# WTeS (P-3m1): the band gap as a function of the number of layers

The aim is to find the number of layers at which WTeS (P-3m1) has a band gap of 0.473 eV, to within 0.050 eV. Each run uses PBE+D3(BJ) in GPAW 26.7.0. Calculations are available only at 1, 2, 3 and 5 layers.

A first calculation at 5 layers yields 0.273 eV.

A value too low at the extreme setting leaves settings on one side only. Of these, 2 layers comes next. Its result is 0.452 eV.

The target was 0.473 eV. This result is within the tolerance, so no further run is needed.